# Finding a target mean nearest-neighbour distance among crystals that contain rhenium

The task: among 9 crystals that contain rhenium, find one with a mean nearest-neighbour distance of 2.51 Å, within 0.03 Å. Each candidate is calculated in turn with PBEsol in CP2K. For every candidate, the mean atomic mass is known in advance:

```
candidate   structure  mean atomic mass (u)
ReWMo2O12        Imm2                 47.12
OsRe2B2        P4/mbm                116.85
CsReN2F2         C2/c                 64.19
Ru9Re           P-6m2                109.58
MnAl2RePb2      P-4m2                118.25
ReBiO4           Cmcm                 76.53
TiRe2        P6_3/mmc                140.10
CoReSi2          P2_1                 75.33
CoRe2B2        P4/mbm                 90.59
```

Earlier results for crystals that contain rhenium show a trend. Those with a higher mean atomic mass mostly have a larger mean nearest-neighbour distance. This guides the choice.

Candidate one is ReBiO4. Its calculated mean nearest-neighbour distance is 2.00 Å.

This falls short. A higher mean atomic mass should help, so MnAl2RePb2 is tried. Its mean atomic mass is 118.25 u, its result 2.70 Å.

By a straight line through the last two points, the target needs a mean atomic mass near 106.93 u. Ru9Re is closest, at 109.58 u, and gives 2.64 Å.

Draw a straight line through the last two results. It reaches the target near a mean atomic mass of 90.79 u. The closest remaining candidate is CoRe2B2 (90.59 u), which gives 2.07 Å.

After four runs, no match has turned up. The guiding rule, together with these results, places the wanted mean atomic mass between 90.59 u and 109.58 u. No candidate left to try lies inside that window. Of all the crystals computed, Ru9Re came nearest, with 2.64 Å.